### Search among crystals that contain tellurium for a set density

Target: a density of 5.939 g/cm³, within 0.090 g/cm³, for one of 15 crystals that contain tellurium. Calculations are done one at a time with rVV10 in the unnamed code.

For each candidate the table gives the mean atomic mass, which is known beforehand.

| candidate | structure | mean atomic mass (u) |
|---|---|---|
| Ga4GeTe7 | P-3m1 | 103.73 |
| CdPbTe2 | P6_3mc | 143.70 |
| Hf3Te2Se4 | P3m1 | 122.95 |
| Mo4Te5S3 | Cm | 93.17 |
| PbTe | rock salt | 167.40 |
| Zr2Te3Se | P3m1 | 107.37 |
| Mo2Te3S | Cm | 101.13 |
| GeSb2Te3Se | R3m | 111.13 |
| As3PTe6 | Cm | 102.13 |
| Ge4Te3Se | R-3m | 94.04 |
| Re4Te3Se3S2 | P3m1 | 119.06 |
| Bi4Te4SeS | P2/m | 145.74 |
| VMo3Te8 | Pm | 113.30 |
| InGeBiTe4 | R3m | 129.55 |
| AsP3Te6 | Pm | 93.34 |

Guide for the choice: in earlier results for crystals that contain tellurium, mean atomic mass and density mostly rise together.

The first calculation, for Ge4Te3Se, gives 5.388 g/cm³.

The result is below target. Next comes Zr2Te3Se, whose mean atomic mass is higher at 107.37 u, and it gives 5.880 g/cm³.

That matches. Search done after two runs.